# Transverse strain of Ta2NbTe4Se2 (Cm) as a function of strain along [001] under uniaxial stress

Target: a transverse strain of 0.17 % for Ta2NbTe4Se2 (Cm), to within 0.03 %. Variable: strain along [001] under uniaxial stress. Calculations: PBE+D3(BJ), GPAW. Calculations are available only at -1.5, -0.75, +0.75 and +1.5 %.

The search begins at +1.5 % with a result of −0.31 %.

The result is too low. The next setting, +0.75 %, was taken on the side indicated by the fact that a crystal that is stretched in one direction usually shrinks across it. It gave −0.16 %.

A straight line through the last two runs reaches the target at about −0.90 %. The nearest available setting is −0.75 %, which gives 0.16 %.

This is within the tolerance of the target, and the search ends.